Among 9 crystals that contain calcium, we search for one with a band gap of 3.72 eV, within 0.10 eV. Candidates are calculated one at a time with PBEsol in VASP.

The formation energy of each candidate is known from earlier calculations:

\begin{tabular}{lr}
\hline
candidate & formation energy (eV/atom) \\
\hline
Ca4TeSe3 (Cm) & -1.620 \\
BaCaPI (Pmm2) & -1.161 \\
Ca2CuWO6 (Fm-3m) & -2.231 \\
Ca2MgCdI2N2 (Cmm2) & -0.756 \\
CaReBiSb (I4/mmm) & 0.016 \\
CaZrO3 (I4/mcm) & -3.354 \\
Ca3SiO (Imma) & -1.550 \\
CaZn2CdO4 (Amm2) & -1.684 \\
CaSb2 (Cmcm) & -0.657 \\
\hline
\end{tabular}

Earlier results for crystals that contain calcium show that those with a higher formation energy mostly have a smaller band gap, which guides the choice. The band gap of Ca2CuWO6, the first candidate, comes out as 0.00 eV. The value is below the target. A candidate with a lower formation energy, CaZrO3 at −3.354 eV/atom, gives 3.70 eV. This lies within tolerance, so this crystal is the one sought.